Finding the share of Rh replaced by Ag that gives ScRh (CsCl type) the wanted lattice parameter a

I looked for the share of Rh replaced by Ag at which ScRh (CsCl type) has a lattice parameter a of 3.181 Å, within 0.010 Å. The runs used PBEsol in VASP. The calculations can only be done at 0, 25, 50, 75 and 100 %, so those are the values to pick from.

I began with a run at 25 %. It came out at 3.233 Å. The value was too high. With one point I didn't know the direction, so I tried 0 %. That gave 3.187 Å. This lies within the tolerance of the target. The search took two runs.